The question is which of 11 crystals of two elements comes within 8.00 GPa of a Young's modulus of 274.49 GPa. Calculations with PET-OMat-S in UPET 0.3.1 check one candidate at a time.

The mean nearest-neighbour distance of each candidate is known from earlier calculations and appears below.

| candidate | structure | mean nearest-neighbour distance (Å) |
|---|---|---|
| AlNi4 | I4/m | 2.471 |
| Pd2Ir | Cmmm | 2.719 |
| NbW4 | C2/m | 2.747 |
| IrW | Pmma | 2.736 |
| Ni2Cu5 | C2/m | 2.506 |
| Ta2Pt | I4/mcm | 2.699 |
| AgPt3 | Cu3Au type | 2.827 |
| HfW | Cmmm | 2.846 |
| Nb8Ru | I4/mmm | 2.815 |
| Fe5Ni | P-6m2 | 2.410 |
| Y4Se3 | R-3m | 2.872 |

Earlier results for crystals of two elements show a trend: as the mean nearest-neighbour distance grows, the Young's modulus mostly falls. This trend steers the choice of the next candidate.

1. The candidate Nb8Ru goes first and gives 105.70 GPa.
2. The result falls short of the target. We move to a smaller mean nearest-neighbour distance and pick Ni2Cu5 (2.506 Å), which gives 166.34 GPa.
3. The value is too low. Next comes Fe5Ni, with a smaller mean nearest-neighbour distance of 2.410 Å, and it gives 269.59 GPa.

That is within the tolerance, so this crystal is the one sought. The search stops here.